I sought the strain along [100] under uniaxial stress at which the density of Ga5InAs3P3 (Pm) reaches 4.763 g/cm³ within 0.005 g/cm³, using MACE-MPA-0 calculations in MACE 0.3.16. Calculations can be carried out only at the following settings: -4.5, -3, -1.5 and 0 %.

I began at 0 % and obtained 4.666 g/cm³. The value obtained so far was too low. Since stretching a crystal usually lowers its density, I chose −3 % as the next setting, which gave 4.731 g/cm³.

From a linear estimate through the last two points, the target should lie at roughly −4.5 %. I chose −4.5 % as the nearest available setting, which gave 4.763 g/cm³. This lies within the tolerance around the target of 4.763 g/cm³, so I ended the search after three runs.